### Searching among bismuth-doped crystals that contain oxygen for a crystal with a chosen maximum gap near the Fermi level

Among 8 bismuth-doped crystals that contain oxygen, the aim is to find a crystal with a maximum gap near the Fermi level of 2.896 eV, within 0.080 eV. Each candidate is calculated in turn, using PBE in GPAW.

The following table gives the change in volume per atom of the candidates, taken from calculations made earlier.

```
candidate  crystal structure                                                             defect  change in volume (%)
Ni2SiO4               spinel                                         Bi-doped, cell of 28 atoms                  6.91
TiSi2O6                 C222                                         Bi-doped, cell of 36 atoms                  2.11
KAs4ClO6              P6/mmm                                         Bi-doped, cell of 36 atoms                  4.51
GeSnO4                  Cmmm                                         Bi-doped, cell of 24 atoms                  6.74
MgHfAl2O6               Imm2                                         Bi-doped, cell of 40 atoms                  2.85
GeO2                P4_12_12                                         Bi-doped, cell of 24 atoms                  8.00
MgZnO2                P4/mmm  Bi-doped, +3% biaxial strain in the (001) plane, cell of 32 atoms                  4.38
HfGeO4                P6_3mc                                         Bi-doped, cell of 36 atoms                  3.47
```

Among bismuth-doped crystals that contain oxygen, earlier results show that those with a larger change in volume per atom mostly have a smaller maximum gap near the Fermi level. This guides the choice of the next candidate. The first candidate is Bi-doped Ni2SiO4, whose maximum gap near the Fermi level comes out as 0.868 eV. Since the result lies below the target, a crystal with a smaller change in volume per atom is taken next: Bi-doped MgHfAl2O6, at 2.85 %, which gives 2.800 eV. Drawing a straight line through the two most recent results places the target near a change in volume per atom of 2.65 %. The nearest remaining crystal is Bi-doped TiSi2O6, at 2.11 %, which yields 2.859 eV. The result matches the target of 2.896 eV within the tolerance, so the search stops with this crystal.